To identify the number of layers giving a minimum direct gap of 2.23 eV (tolerance 0.01 eV) for SnS2 (P6_3mc), we performed r2SCAN+D3(BJ) calculations in GPAW 26.7.0 at several settings. Runs are available at 1, 2, 3 and 4 layers and at no other settings.

We began at 2 layers, which yields 2.09 eV.

This is too low, and since a single run does not indicate which direction to take, a second run was performed at 1 layer. It gives 2.23 eV.

As this falls within the tolerance, the search stops, having taken two runs in total.